The aim is to find, among 9 crystals that contain sodium, one with a band gap of 3.265 eV, within 0.100 eV. We calculate the band gap for one candidate at a time with PW91 in Quantum ESPRESSO. The structures used here come from an earlier relaxation with PBE.

The table below gives the known mean atomic mass of each candidate.

```
candidate,mean atomic mass (u)
NaLiS2 (P-6m2),23.5
NaNbO3 (R3c),32.8
KNa3 (Fm-3m),27.0
NaTaO3 (Cmcm),50.4
KNaLi2I2Cl2 (R3m),50.1
NaBiTeSe (R3m),109.6
K3Na (Fm-3m),35.1
NaLiS2 (P3m1),23.5
KNa (CsCl type),31.0
```

Earlier results for crystals that contain sodium show that those with a higher mean atomic mass mostly have a larger band gap. This helps decide which candidate to try next.

1. We start with NaTaO3, which gives 4.016 eV.
2. Since that is too high, we pick K3Na, whose mean atomic mass is lower at 35.1 u. Its result is 0.000 eV.
3. The last two results, joined by a straight line, point to a mean atomic mass near 47.5 u. Of the remaining crystals, KNaLi2I2Cl2 fits best (50.1 u). Its result is 3.423 eV.

After three runs, the search ends without a match. Going by the results so far and the rule behind the search, the crystal we want should have a mean atomic mass between 35.1 u and 50.1 u, but none of the untried candidates falls in that range. The nearest result was KNaLi2I2Cl2's, at 3.423 eV.